The task is to find which of 14 films that contain aluminium has a band gap of 0.78 eV, within 0.05 eV. We calculate the band gap one candidate at a time with PBE in VASP. We already know the mean nearest-neighbour distance of each candidate from earlier calculations, listed here.

```
candidate         crystal structure                     film  mean nearest-neighbour distance (Å)
Al2CuAg(010)                     Cm                    8.9 Å                                 2.59
ScAlN2(10-10)                  R-3m                    5.3 Å                                 1.91
Al2InSb3(010)                  Imm2                   13.5 Å                                 2.72
AlCu(001)                      C2/m                    4.3 Å                                 2.44
Al6Sb2AsP3(100)                  C2                    6.1 Å                                 2.42
AlGaAg2O4(11-20)              P-3m1                    6.0 Å                                 1.91
Al2Cu(101)                   I4/mcm                    3.8 Å                                 2.49
Ti2Al3Co5(110)                    –  10 Å, Ti at the surface                                 2.45
Al4SbAs3(11-20)                 R3m                    4.1 Å                                 2.45
Al2InP3(11-20)                 P3m1                    6.0 Å                                 2.39
AlGa5P6(010)                     Cm                   11.7 Å                                 2.36
Al2GaAsP2(11-20)               P3m1                    7.9 Å                                 2.37
Al2Ag2Sn(001)                     –  10 Å, Sn at the surface                                 2.75
Al5As2N3(100)                 I-4m2                    3.5 Å                                 2.00
```

The choice draws on earlier results for films that contain aluminium: where the mean nearest-neighbour distance is larger, the band gap is mostly smaller. The first candidate is Al2Cu(101), with a band gap of 0.00 eV. The result falls short of the target. We move to a smaller mean nearest-neighbour distance and take Al5As2N3(100) (2.00 Å), which yields 0.22 eV. Below target. Next comes ScAlN2(10-10), with a smaller mean nearest-neighbour distance (1.91 Å), and the result is 0.75 eV. This crystal fits the target of 0.78 eV, and the search stops here.